**Selection from crystals of space group C2/m that contain nitrogen by bulk modulus**

The search covers 9 crystals of space group C2/m that contain nitrogen, with the aim of finding a bulk modulus of 197.61 GPa (tolerance 0.60 GPa). Candidates were calculated one after another with PET-OMAD-S+D3(BJ) in UPET. The table below lists the mean nearest-neighbour distance of each candidate as known from earlier calculations.

```
candidate,mean nearest-neighbour distance (Å)
Y2Sc3AlN6,2.184
Y5InN6,2.374
YSc2N3,2.237
Sc3Ga2N5,2.132
Sc2AlInN4,2.139
Y2Sc3InN6,2.239
YSc2InN4,2.251
Y2Sc3GaN6,2.206
Sc2GaIn3N6,2.196
```

Earlier results for crystals of space group C2/m that contain nitrogen show that those with a larger mean nearest-neighbour distance mostly have a lower bulk modulus. This trend guided the choice of candidates.

First, YSc2InN4 was calculated. The result is 191.03 GPa.

To raise the result, a candidate with a smaller mean nearest-neighbour distance was selected: Y2Sc3GaN6, with 2.206 Å. It gives 192.47 GPa.

The value lies below the target. Y2Sc3AlN6, whose mean nearest-neighbour distance is smaller at 2.184 Å, was calculated next and gives 197.35 GPa.

This crystal meets the criterion, and the search stops here.